I looked for the pressure that gives Sr2ZnPdSi6 (Cm) a lattice parameter c of 8.59 Å, allowing 0.03 Å either way. The calculations use revPBE in SIESTA. The available runs cover 0, 5, 10, 15 and 20 GPa and nothing in between.

At 15 GPa the result is 8.34 Å. With the value too low, I used what is known from physics: pressure usually shortens the lattice parameters. That pointed me to 5 GPa, and the run gave 8.60 Å. This lies close enough to the target of 8.59 Å, and I stopped after two runs. Between the runs, the interpolated setting for exactly 8.59 Å is about 5.38 GPa.